Which of 16 crystals that contain silicon reaches a transverse speed of sound of 4.162 km/s, within 0.100 km/s, is settled by calculation. With MACE-MPA-0 in MACE, the candidates are treated one at a time. The table below gives the mean atomic mass of each candidate, which is known beforehand.

```json
[
  {"candidate": "ZrTi2NbSi4", "structure": "Pm", "mean atomic mass (u)": 49.0},
  {"candidate": "Ti2NbSi4Ge2", "structure": "C222", "mean atomic mass (u)": 49.6},
  {"candidate": "PtIrSiGe", "structure": "Pmn2_1", "mean atomic mass (u)": 122.0},
  {"candidate": "Pt2W3Si4", "structure": "C2/m", "mean atomic mass (u)": 117.1},
  {"candidate": "Si4SnC5", "structure": "Imm2", "mean atomic mass (u)": 29.1},
  {"candidate": "SiC", "structure": "zinc blende", "mean atomic mass (u)": 20.0},
  {"candidate": "YScSi2O7", "structure": "C2/c", "mean atomic mass (u)": 27.5},
  {"candidate": "SiSn2Pb", "structure": "R3m", "mean atomic mass (u)": 118.2},
  {"candidate": "Cd2SiSnO6", "structure": "Fm-3m", "mean atomic mass (u)": 46.8},
  {"candidate": "NiPd6PtSi4Ge4", "structure": "Cm", "mean atomic mass (u)": 80.9},
  {"candidate": "Ta3MoSi2", "structure": "Fmm2", "mean atomic mass (u)": 115.8},
  {"candidate": "HfTaMoSi6", "structure": "P2", "mean atomic mass (u)": 69.3},
  {"candidate": "ZrSi4Ge4C", "structure": "Imm2", "mean atomic mass (u)": 50.6},
  {"candidate": "Ni3PtSi2Ge2", "structure": "Pm", "mean atomic mass (u)": 71.6},
  {"candidate": "NiPdIr2Si3Ge", "structure": "Pm", "mean atomic mass (u)": 88.3},
  {"candidate": "ZrHfMoSi6", "structure": "P2", "mean atomic mass (u)": 59.4}
]
```

For crystals that contain silicon, previous results indicate that the mean atomic mass and the transverse speed of sound tend to move in opposite directions, those with a higher mean atomic mass mostly having a lower transverse speed of sound. We use this to pick candidates.

For SiC, the first candidate, the calculation gives a transverse speed of sound of 7.099 km/s.

Too high. Following the rule of thumb, we choose NiPdIr2Si3Ge, whose mean atomic mass of 88.3 u is higher, and find 2.672 km/s.

Joining the last two results by a straight line, we expect the target at a mean atomic mass of about 65.3 u. Among those left, HfTaMoSi6 (69.3 u) is nearest and gives 4.042 km/s.

Too low. Following the rule of thumb, we choose ZrHfMoSi6, whose mean atomic mass of 59.4 u is lower, and find 3.925 km/s.

Against expectation, ZrHfMoSi6 ends up further from the target. The mean atomic mass is a guide, not a law, and the search continues. To bring the value up, we move to a lower mean atomic mass and take ZrSi4Ge4C, at 50.6 u. The calculation gives 2.330 km/s.

Contrary to the rule of thumb, ZrSi4Ge4C lies further from the target. Evidently the mean atomic mass is not the whole story, and we continue. To bring the value up, we move to a lower mean atomic mass and take YScSi2O7, at 27.5 u. The calculation gives 4.120 km/s.

Its result lies within the tolerance of the target, so this is the crystal sought, found after six runs.